Finding the strain along [111] under uniaxial stress at which Rb2PdI6 (Fm-3m) reaches a target volume per atom

Which strain along [111] under uniaxial stress gives Rb2PdI6 (Fm-3m) a volume per atom of 37.177 Å³? We accept results within 0.040 Å³. The calculations use the unnamed code with PBEsol. The choice is limited to -1.5, 0, +1.5 and +3 %. A run at a setting in between is not possible.

Our first calculation is at 0 %. It yields 37.404 Å³. So far the result is too high. Because stretching a crystal usually gives it more volume, the next setting is -1.5 %. It gives 37.167 Å³.

This is close enough to 37.177 Å³. The search ends after two runs. If we interpolate between the runs, we get 37.177 Å³ exactly at about -1.44 %.